Among 12 crystals that contain tin, one with a minimum optical phonon frequency of 36.43 cm⁻¹, within 3.00 cm⁻¹, is sought. Calculations with LDA in CP2K are run one candidate at a time.

The table below shows the volume per atom for each candidate. The values come from earlier calculations.

| candidate | structure | volume per atom (Å³) |
|---|---|---|
| Ni3Sn4 | C2/m | 16.921 |
| RbSnAs | P6_3mc | 31.366 |
| Si3Ge3Sn2 | P3m1 | 23.431 |
| Co2Sn3Pb | Fmm2 | 17.809 |
| SnS2 | Fd-3m | 22.315 |
| Rb2HgSnTe4 | I-42m | 33.795 |
| Si3Sn | R3m | 22.589 |
| SnTe2 | CdI2 type | 29.863 |
| CdSn2PbS4 | C2/m | 22.691 |
| Si4GeSn | I-4m2 | 21.862 |
| Ge2SnTe2Se | P3m1 | 25.915 |
| Si4Ge5Sn | I-4 | 21.712 |

We choose candidates using a trend in earlier results for crystals that contain tin. In these, the minimum optical phonon frequency is mostly lower when the volume per atom is larger. We start with Co2Sn3Pb, which gives 91.47 cm⁻¹. Since the value is too high, we move to a larger volume per atom. The candidate is SnTe2 (29.863 Å³), which gives 106.71 cm⁻¹. For SnTe2, the value moved away from the target. The rule of thumb fails here, and the volume per atom alone does not decide the result. The search continues. Since the value is too high, we move to a larger volume per atom. The candidate is Rb2HgSnTe4 (33.795 Å³), which gives 27.16 cm⁻¹. Joining the last two results by a straight line points to a volume per atom near 33.337 Å³. RbSnAs is nearest among those left, with 31.366 Å³, and gives 37.93 cm⁻¹. The value fits the target within the tolerance. The search ends after four runs.